# Selecting crystals of space group P3m1 that contain arsenic by bulk modulus

Which of 10 crystals of space group P3m1 that contain arsenic has a bulk modulus of 54 GPa, within 1 GPa? Candidates are calculated one after another with r2SCAN in the unnamed code.

Each candidate's mean nearest-neighbour distance, taken from earlier calculations, is shown in the following table.

```
candidate,mean nearest-neighbour distance (Å)
In4SbAs2P,2.64
Ga3InAs4,2.48
Ga4SbAs2P,2.45
Al2GaBiAs2,2.50
Ga6Sb3As2P,2.50
Al2GaSbAs2,2.49
AlGa5SbAs5,2.47
Al4SbAs2P,2.46
Al2GaAs2P,2.41
In6SbAs5,2.66
```

For crystals of space group P3m1 that contain arsenic, earlier results show that the bulk modulus is mostly lower where the mean nearest-neighbour distance is larger. This rule guides which candidate comes next.

The search opens with Ga4SbAs2P, whose bulk modulus comes out as 68 GPa.

Since the result exceeds the target, In4SbAs2P follows, its mean nearest-neighbour distance being larger at 2.64 Å. The result is 55 GPa.

This crystal matches the target of 54 GPa and is the one that was looked for. The search ends after two runs.